Here the candidates are 10 crystals of space group Pm, and the target is a net spin moment per atom of 0.157 μB within 0.030 μB. We compute it with PBE in SIESTA for one crystal at a time. Keep in mind that the geometries come from a PBEsol relaxation carried out beforehand.

The table below lists the density of states near the Fermi level for each candidate, taken from earlier calculations.

| candidate | DOS within 0.2 eV of the Fermi level (states/eV per atom) |
|---|---|
| V3AlO6 | 0.49 |
| CoNi3Cu2Sn2 | 0.72 |
| Al5CoCuPt2Ir | 0.32 |
| Al5CoCuIrRu2 | 0.31 |
| CoPt5Si2Ge | 0.52 |
| CoPd | 1.01 |
| Fe2Co2BC | 0.82 |
| Al5CoNi2CuIr | 0.36 |
| MnCrB7C | 0.28 |
| CoNiPdPt | 1.22 |

For crystals of space group Pm, earlier results suggest a simple rule: a higher density of states near the Fermi level usually means a larger net spin moment per atom. We let this rule steer the search. Our first candidate, CoPt5Si2Ge, gives 0.066 μB. With the value too low, the next choice is CoNi3Cu2Sn2, which has a higher density of states near the Fermi level of 0.72 states/eV per atom and gives 0.081 μB. As the value falls short of the target, the next candidate is chosen with a higher density of states near the Fermi level. This is Fe2Co2BC (0.82 states/eV per atom), which yields 0.750 μB. The search ends here without a match. From the results so far and the rule we used to guide the search, the crystal we want should have a density of states near the Fermi level between 0.72 states/eV per atom and 0.82 states/eV per atom, but none of the untried candidates falls in that range. The closest result was that of CoNi3Cu2Sn2, at 0.081 μB.